At which biaxial strain in the (111) plane does the maximum zone-centre phonon frequency without LO shift of NbRh3 (Cu3Au type) come to 239.1 cm⁻¹, give or take 3.0 cm⁻¹? We answer this with r2SCAN runs in GPAW. The available settings are limited to -3, -2, -1 and 0 %, and the answer must be sought among these.

First run at 0 %: 222.9 cm⁻¹.

Since the first run already used an extreme setting and its value was too low, the search can only move one way. −1 % is next and gives 240.6 cm⁻¹.

This falls within the tolerance of the target, and the search ends after two runs.

For the record, interpolation between runs puts exactly 239.1 cm⁻¹ at about −0.92 %.